We want the strain along [11-20] under uniaxial stress at which SiGe (R-3m) has a volume per atom of 22.353 Å³, to within 0.030 Å³. The runs below use PBE in GPAW. Keep in mind that the calculations are available at -2, -1, 0, +1 and +2 % and at no other settings.

Starting at 0 %, we obtain 22.100 Å³. At this point the result is too low. It is known that stretching a crystal usually gives it more volume. Following that, the next run uses +1 %, and the value there is 22.235 Å³. Fitting a straight line to the last two runs gives about +1.9 %. The nearest available setting, +2 %, yields 22.368 Å³. This is acceptably close to the target of 22.353 Å³, so the search is complete.